For TiO2 (I4_1/amd), the question is which thickness of a film with (101) faces brings the minimum direct gap to 4.627 eV, within 0.030 eV. This is answered by calculations with HSE06 in VASP. Runs are limited to 3.5, 7, 10.5 and 14 Å, and no intermediate settings are available.

At 14 Å, the starting point, the result is 4.463 eV. A value that is too low at the outermost setting leaves only one direction for the search. The next run therefore used 7 Å, and the value obtained was 4.917 eV. The target is bracketed by the runs at 7 Å and 14 Å. A calculation at 10.5 Å, in between, yields 4.640 eV. With 4.640 eV at 10.5 Å, the target is reached, and the search stops after three runs.